**Which of the crystals of three elements has the wanted formation energy**

Calculations in VASP 6.6.1 with PBE+U give the formation energy of one candidate at a time. The search covers 11 crystals of three elements. The target is −0.453 eV/atom, within 0.090 eV/atom.

Each candidate has a known volume per atom. These values come from earlier calculations and are listed below.

| candidate | structure | volume per atom (Å³) |
|---|---|---|
| CrAg2O3 | Pnna | 12.63 |
| Eu8Ga3Co | P6_3mc | 31.98 |
| Rb2CrO3 | Cmce | 20.08 |
| ZrCo2O4 | P4_1 | 12.05 |
| Eu2Ru5Ge9 | I4/mmm | 17.08 |
| Na6Cr2O7 | Pc | 14.76 |
| GdAl6Cu6 | Immm | 14.81 |
| Gd2Al3Ni | P6_3/mmc | 19.35 |
| LiV8O13 | P1 | 11.76 |
| Mn6FeO8 | C2/m | 14.57 |
| K2V5O10 | P1 | 14.79 |

For crystals of three elements, earlier results help. When the volume per atom is larger, the formation energy is mostly higher as well. The choice follows this trend.

For Mn6FeO8, the first candidate, the calculation gives −1.682 eV/atom.

Below target, so the search turns to a larger volume per atom. Gd2Al3Ni has 19.35 Å³ and gives −0.499 eV/atom.

That is close enough to −0.453 eV/atom. The search ends after two runs.